**Matching a target minimum direct gap within crystals of four elements**

Question: which of 11 crystals of four elements has a minimum direct gap of 1.239 eV, within 0.100 eV? The minimum direct gap is calculated with r2SCAN in VASP, one candidate at a time. Earlier calculations already provide the formation energies of the candidates, shown here:

```
candidate  structure  formation energy (eV/atom)
AlGaBP3         P3m1                     -0.3430
ZnHgSnTe3         Cm                     -0.2282
AlInCu2S4      P-3m1                     -0.6600
Zr2HfSiO8       Pmmm                     -3.3796
Rb2KTaO8       I-42m                     -1.5934
SrCaHf2O6     P4/mmm                     -3.6541
KLaHf2O6        Pmm2                     -3.6487
Sr2VAlO6       Fm-3m                     -3.1650
BaMgCl2F2         Cm                     -3.2596
HfCdMoO6        P312                     -2.4959
SrAl2SnO6      I-42m                     -2.7308
```

The choice is guided by earlier results for crystals of four elements: a higher formation energy has mostly come with a smaller minimum direct gap. The search starts with Sr2VAlO6, which gives 1.611 eV. The result is too high. Next comes SrAl2SnO6, whose formation energy is higher (-2.7308 eV/atom). It gives 1.438 eV. From the last two results, a straight line points to a formation energy near -2.2313 eV/atom. HfCdMoO6 is nearest among those left, with -2.4959 eV/atom, and gives 2.707 eV. The result for HfCdMoO6 moved away from the target, against the rule of thumb, so formation energy is not all that counts. The search goes on. To come down, the next choice is AlInCu2S4, whose formation energy of -0.6600 eV/atom is higher. It gives 1.556 eV. To come down, the next choice is AlGaBP3, whose formation energy of -0.3430 eV/atom is higher. It gives 1.303 eV. This crystal is the one the search was looking for.